We search for the biaxial strain in the (0001) plane that brings the band gap of MoSe2 (P6_3/mmc) to 0.725 eV, within 0.010 eV, using SCAN calculations in GPAW. The calculations use structures relaxed with PBE+D3(BJ). Runs can be made at -3, -1.5, 0, +1.5 and +3 % and at no other settings.

The first run, at 0 %, gives 0.856 eV.

This is too high, and one run does not show which way to go. A second run at +1.5 % gives 0.822 eV.

The change went the right way but fell short, so the next run is at +3 %, giving 0.719 eV.

With the target of 0.725 eV met within tolerance, no further run is needed. The search took three runs.